The question here is at which number of layers the band gap of MoTe2 (P6_3/mmc) reaches 0.96 eV, within 0.02 eV. Calculations with PBEsol in FLEUR answer it. The crystal structures themselves had been relaxed beforehand with a different method, rev-vdW-DF2. Keep in mind that we can only run the calculations at 1, 2, 3 and 4 layers, so the answer has to be one of those settings.

Starting at 4 layers, the value is 0.77 eV.

Starting at an extreme setting has a useful consequence here: the value was too low, so every remaining candidate lies on the same side. The next run used 2 layers and returned 0.95 eV.

Since this is within the tolerance, the search is finished, with two runs in total.